Among 12 point defects in crystals that contain tantalum, we look for one with a substitution energy of −1.410 eV ± 0.100 eV. Candidates are calculated one by one with rev-vdW-DF2 in Quantum ESPRESSO 7.5.

The table lists the distance to the site's neighbours of each candidate, taken from earlier calculations.

```
candidate   crystal structure                      defect  mean distance to neighbours (Å)
TaWSe3S                  P3m1  Bi-doped, cell of 24 atoms                             2.99
TaMoTe2S2               P-6m2  Sc-doped, cell of 24 atoms                             2.57
TaTeSe                  P-6m2  Bi-doped, cell of 24 atoms                             3.07
TaW3S8                   Pmm2  Bi-doped, cell of 24 atoms                             2.65
TaWTe2Se2                P3m1  Bi-doped, cell of 24 atoms                             2.85
TaMoS4                  P-6m2  Sb-doped, cell of 24 atoms                             2.93
HfTaSe4                 P-3m1  As-doped, cell of 24 atoms                             2.65
TaMoTe2Se2              P-6m2  Bi-doped, cell of 24 atoms                             2.91
TaWTeSe3                 P3m1  Sb-doped, cell of 24 atoms                             2.88
TaWS4                   P-6m2   I-doped, cell of 24 atoms                             2.83
TaWSe4                  P-6m2   P-doped, cell of 24 atoms                             2.44
TaMoTeSe3                P3m1   N-doped, cell of 24 atoms                             1.99
```

Among point defects in crystals that contain tantalum, a larger distance to the site's neighbours has mostly gone with a higher substitution energy in earlier results, and the search uses this.

We begin with I-doped TaWS4. Its substitution energy comes out as 0.615 eV. The last result is above the target, so Sc-doped TaMoTe2S2 follows, whose distance to the site's neighbours of 2.57 Å is smaller. It yields −1.378 eV. This is the crystal the search was looking for. It took two runs.